At what pressure does the mean nearest-neighbour distance of Ga4SbN3 (P3m1) reach 2.0502 Å, within 0.0005 Å? Calculations with rev-vdW-DF2 in VASP 6.6.1 answer this. Only a limited set of settings is available. It consists of 0, 0.5, 1 and 2 GPa.

The search begins at 0 GPa, with a result of 2.0597 Å. We know that pressure usually brings the atoms closer together. The current value is too high. This points to 1 GPa as the next setting. The result is 2.0549 Å. By a straight line through the last two points, the target lies at about 1.98 GPa. The run at 2 GPa, the nearest setting, gives 2.0501 Å. That is close enough to 2.0502 Å. The search stops after three runs.